## Searching crystals of two elements for a given Fermi velocity

Which of 12 crystals of two elements has a Fermi velocity of 1.9 ×10⁵ m/s, within 0.4 ×10⁵ m/s? Candidates are calculated one at a time, using PBE in VASP 6.6.1.

Known values of the volume per atom, from earlier calculations, are as follows:

```
candidate	volume per atom (Å³)
Co3Ru (Cu3Au type)	11.428
GaPb (CsCl type)	26.011
HfN (zinc blende)	14.764
Ta2N (CdI2 type)	13.580
AgRh3 (P4/mmm)	14.908
CrN (rock salt)	8.910
VF2 (fluorite)	11.585
AlMo3 (Cu3Au type)	15.572
Co2Cu (I4/mmm)	11.287
TiMo (CsCl type)	15.820
InCu (P4/mmm)	17.851
GePb3 (P-4m2)	38.531
```

Earlier results for crystals of two elements show a trend. Those with a larger volume per atom mostly have a higher Fermi velocity. This guides the choice. The first candidate is GaPb. Its Fermi velocity comes out at 13.3 ×10⁵ m/s. The value lies above the target. A candidate with a smaller volume per atom is needed. CrN, at 8.910 Å³, gives 2.1 ×10⁵ m/s. This is the crystal sought. The search ends after two runs.